**A target band gap among crystals that contain gallium**

Using PBE in SIESTA, I calculate the band gap of one candidate at a time until one of 11 crystals that contain gallium reaches 2.5 eV, within 0.1 eV. Before these calculations, I relaxed the crystal structures with PBEsol. For every candidate I already know the mean atomic mass, as the following table shows.

\begin{tabular}{lr}
\hline
candidate & mean atomic mass (u) \\
\hline
GaIn2BN4 (P3m1) & 45.8 \\
LiGaAs (P6\_3/mmc) & 50.5 \\
ScGaO3 (R-3) & 32.5 \\
Ga8AsP7 (R3) & 53.1 \\
Sc3GaN4 (P-3m1) & 32.6 \\
AlGaIn2S6 (P-6m2) & 51.9 \\
Sr2GaAsN4 (P4mm) & 47.0 \\
Ga2SbP (P3m1) & 73.0 \\
AlGa3As2N2 (Cmm2) & 51.8 \\
Ga3AlN4 (P3m1) & 36.5 \\
AlGaW6 (Pm-3) & 150.0 \\
\hline
\end{tabular}

Earlier results for crystals that contain gallium show that those with a higher mean atomic mass mostly have a smaller band gap. I use this to guide my choice.

My first calculation is for Sr2GaAsN4, and it gives 0.0 eV. Too low, so the next candidate should have a lower mean atomic mass. I pick ScGaO3, with 32.5 u, which gives 4.3 eV. A straight line through the last two results puts the target at a mean atomic mass of about 38.6 u. Of the crystals left, Ga3AlN4 comes nearest, with 36.5 u, and it gives 2.5 eV. This is the crystal I was looking for, so the search ends here.